# The biaxial strain in the (100) plane required for a chosen mean nearest-neighbour distance in BaZnSO (Cmcm)

Target: a mean nearest-neighbour distance of 2.289 Å for BaZnSO (Cmcm), give or take 0.001 Å. The setting to find is the biaxial strain in the (100) plane. Calculations are done with PBEsol in Quantum ESPRESSO 7.5. The available settings are 0, +1.2, +2.4 and +3.6 %. There are no runs at any other setting.

The first calculation, at 0 %, yields 2.273 Å. The value so far is too low. Since stretching a crystal usually moves its atoms apart, the next setting to try is +1.2 %, on the side that this points to. It gives 2.281 Å. A straight line through the last two runs reaches the target at about +2.4 %. The nearest available setting is +2.4 %, which gives 2.290 Å. Inside the tolerance. The search finishes after three runs.